Which of 12 crystals that contain mercury has a minimum direct gap of 1.198 eV within 0.100 eV is determined by HSE06@PBE calculations in GPAW 26.7.0, one candidate at a time. Before the calculations, each structure was relaxed with PBEsol.

For all candidates, the mean atomic mass is known beforehand:

| candidate | structure | mean atomic mass (u) |
|---|---|---|
| CsHgBr3 | P6_3/mmc | 114.64 |
| CdHgS2 | P-4m2 | 94.28 |
| Mg3HgSeS3 | P3m1 | 56.08 |
| CaHgF4 | Cmmm | 52.78 |
| KHgSe | C2/m | 106.22 |
| Zn6CdHgS8 | P3m1 | 60.11 |
| BeHgS2 | P3m1 | 68.43 |
| K2HgSnTe4 | I-42m | 113.49 |
| HgF2 | fluorite | 79.53 |
| CaHgO2 | R-3m | 68.17 |
| Be2HgSeS2 | Imm2 | 60.28 |
| Cd7HgTe8 | Cm | 125.52 |

The choice is guided by earlier results for crystals that contain mercury: where the mean atomic mass is higher, the minimum direct gap is mostly smaller.

The first candidate is BeHgS2, with a minimum direct gap of 1.807 eV. To lower the result, HgF2 is chosen for its higher mean atomic mass of 79.53 u. It gives 2.969 eV. Against the rule of thumb, HgF2 moved the result away from the target. The mean atomic mass is not all that counts, and the search goes on. Since the value exceeds the target, CsHgBr3 follows, with a higher mean atomic mass (114.64 u) and a result of 2.744 eV. The result is too high. Next is Cd7HgTe8, whose mean atomic mass is higher (125.52 u), giving 1.270 eV. With the target of 1.198 eV met within tolerance, this crystal ends the search. In total, four runs were made.